## A hunt through crystals that contain bromine for a given density

Candidate by candidate, PBE calculations in VASP test 14 crystals that contain bromine for a density within 0.08 g/cm³ of 4.47 g/cm³.

We already know the mean atomic mass for all candidates. Here are the values.

```json
[
  {"candidate": "K2OsH5Br", "structure": "I4mm", "mean atomic mass (u)": 39.26},
  {"candidate": "K2RuBr3Cl3", "structure": "R3m", "mean atomic mass (u)": 58.37},
  {"candidate": "SnPbPBr", "structure": "P2/m", "mean atomic mass (u)": 109.20},
  {"candidate": "Cs3Sb2Br9", "structure": "P-3m1", "mean atomic mass (u)": 97.24},
  {"candidate": "CrBrCl", "structure": "P4/nmm", "mean atomic mass (u)": 55.78},
  {"candidate": "Na4MgTe2BrCl", "structure": "I4mm", "mean atomic mass (u)": 54.09},
  {"candidate": "Cs3HBr2", "structure": "P-6m2", "mean atomic mass (u)": 93.26},
  {"candidate": "Ba4Br6O", "structure": "P6_3mc", "mean atomic mass (u)": 94.98},
  {"candidate": "KBr", "structure": "rock salt", "mean atomic mass (u)": 59.50},
  {"candidate": "Al2GaBr9", "structure": "P-3m1", "mean atomic mass (u)": 70.24},
  {"candidate": "Mn2PBr", "structure": "R3m", "mean atomic mass (u)": 55.19},
  {"candidate": "CaMgAsBr", "structure": "Pmm2", "mean atomic mass (u)": 54.80},
  {"candidate": "Cs2ZrBr2F4", "structure": "P4/mmm", "mean atomic mass (u)": 65.87},
  {"candidate": "Cs2Au2Br3Cl3", "structure": "Fmm2", "mean atomic mass (u)": 100.58}
]
```

Among crystals that contain bromine, a higher mean atomic mass mostly goes with a higher density, according to earlier results. The search uses this to pick its next candidate.

1. We begin with Cs2ZrBr2F4, which gives 3.94 g/cm³.
2. Too low. We turn to Al2GaBr9, whose mean atomic mass is higher at 70.24 u, and obtain 3.46 g/cm³.
3. Here the rule of thumb fails: Al2GaBr9 lands further from the target, and the mean atomic mass proves only a rough guide. The search continues. To raise the value, we try Ba4Br6O, with a mean atomic mass of 94.98 u, which is higher. It returns 4.49 g/cm³.

That matches the target of 4.47 g/cm³, and the search ends after three runs.